# Finding a crystal with the wanted formation energy among crystals of space group P-3m1

The question: which of 14 crystals of space group P-3m1 has a formation energy of -3.0278 eV/atom, within 0.1000 eV/atom? We calculate the formation energy with r2SCAN in the unnamed code, one candidate at a time.

For each candidate we already know the mean atomic mass, shown in the table below.

```
candidate   mean atomic mass (u)
Ba3Ti2SnO9                    51
NiCuSn2                       90
ZrTiC2                        41
ZrSiO4                        31
Cs2RbSn3I9                   123
Al3Rh2                        57
SrCa2F6                       31
AlIn2Sb3                     104
Rb2PtC2                       78
Al6Ni3Ag                      45
TiTaN2                        64
Mg2NbO3                       32
Cu2Sn3                        97
Ag2GePbO4                     70
```

We can use a trend from earlier results. For crystals of space group P-3m1, the formation energy is mostly higher where the mean atomic mass is higher. Our first calculation, for Cs2RbSn3I9, gives -1.1753 eV/atom. The value is too high. Going to a lower mean atomic mass, the next candidate is Rb2PtC2 at 78 u, giving -0.2106 eV/atom. The result for Rb2PtC2 moved away from the target, against the rule of thumb, so the mean atomic mass is not all that counts. We carry on with the search. Since the result is above the target, we pick ZrSiO4, with a lower mean atomic mass of 31 u. Result: -3.0236 eV/atom. So this is the crystal we wanted, and the search ends here.